The goal is the share of Ti replaced by Zr that brings the transverse speed of sound of TiO2 (I4_1/amd) to 2.80 km/s, with a tolerance of 0.05 km/s. The runs use PBEsol in VASP. Our setup supports runs at 0, 25, 75 and 100 % only.

At 75 %, the first calculation yields 2.98 km/s. To find the direction after a result above the target, we run at 0 % and obtain 3.85 km/s. From a linear estimate on the last two points, the target lies at about 91 %. The run at the nearest setting, 100 %, gives 2.81 km/s. With the result inside the tolerance around the target of 2.80 km/s, the search finishes after three runs.